## Exercise: screening crystals that contain titanium for a target volume per atom

The task is to find, among 15 crystals that contain titanium, a crystal with a volume per atom of 12.3 Å³, within 0.4 Å³. The volume per atom is computed for one candidate after another, using PBE in VASP.

The following table lists the mean atomic mass of each candidate, which is known beforehand.

<table>
<tr><th>candidate</th><th>structure</th><th>mean atomic mass (u)</th></tr>
<tr><td>YTiAl2O6</td><td>I-42m</td><td>28.7</td></tr>
<tr><td>LaTiRu2O6</td><td>R3</td><td>48.5</td></tr>
<tr><td>BaTiO3</td><td>P4mm</td><td>46.6</td></tr>
<tr><td>ScTiCN</td><td>R3m</td><td>29.7</td></tr>
<tr><td>Ti2SiCN2</td><td>P3m1</td><td>27.3</td></tr>
<tr><td>TiTa2CN2</td><td>Cm</td><td>75.0</td></tr>
<tr><td>TiAl2Cu</td><td>R3m</td><td>41.3</td></tr>
<tr><td>TiPtSn</td><td>half-Heusler</td><td>120.6</td></tr>
<tr><td>LaTi2CuO6</td><td>P4/mmm</td><td>39.4</td></tr>
<tr><td>TiAl2GaSb2As2</td><td>Pmm2</td><td>70.6</td></tr>
<tr><td>Ti3Cr2Al2C3</td><td>R-3m</td><td>33.8</td></tr>
<tr><td>Ti2TaRu3Ge3</td><td>Amm2</td><td>88.6</td></tr>
<tr><td>Hf2TiCrN4</td><td>P2/m</td><td>64.1</td></tr>
<tr><td>ZrHf2Ti2N5</td><td>Imm2</td><td>61.4</td></tr>
<tr><td>TiNbGe2</td><td>Pmm2</td><td>71.5</td></tr>
</table>

For crystals that contain titanium, earlier results link the mean atomic mass to the volume per atom. A higher mean atomic mass mostly comes with a larger volume per atom. The search follows this trend.

A first calculation for TiAl2GaSb2As2 yields a volume per atom of 27.2 Å³. The last result lies above the target. We pick Ti2SiCN2, since its mean atomic mass of 27.3 u is lower. Its result is 9.3 Å³. The linear estimate gives a mean atomic mass of 34.6 u. The best match left is Ti3Cr2Al2C3, at 33.8 u. The calculation gives 12.1 Å³. The value matches the target within the tolerance. This crystal is the one sought, found after three runs.